For Cd2TeSe (P3m1), which thickness of a film with (11-20) faces gives an ionisation energy of 5.411 eV? Within 0.010 eV is close enough. Calculations with PBEsol in VASP 6.6.1 will tell. Bear in mind that the runs are limited to 6.7, 8.9, 11.1 and 13.3 Å.

Run one, at 6.7 Å, returns 5.620 eV.

The first setting was the outermost one available. Its value was too high. So the remaining choices all lie on one side. We try 11.1 Å next and obtain 5.450 eV.

The change was in the right direction but too small. At 13.3 Å, further along, we get 5.408 eV.

That is close enough to 5.411 eV. The search stops after three runs.